Locating the pressure at which Ta2Al (P4_2/mnm) reaches the wanted lattice parameter c

Goal: find the pressure at which the lattice parameter c of Ta2Al (P4_2/mnm) reaches 5.16 Å, within 0.01 Å. We run PET-OMAD-S calculations in UPET 0.3.1. We can run the calculations only at 0, 2.5, 5, 7.5 and 10 GPa.

At 7.5 GPa the calculation returns 5.09 Å. The current value is too low. Because pressure usually shortens the lattice parameters, the search continues with 2.5 GPa and gets 5.14 Å. A straight line through the last two runs reaches the target at about 0.5 GPa. The nearest available setting is 0 GPa, and it gives 5.16 Å. The result falls within the tolerance, and the search ends.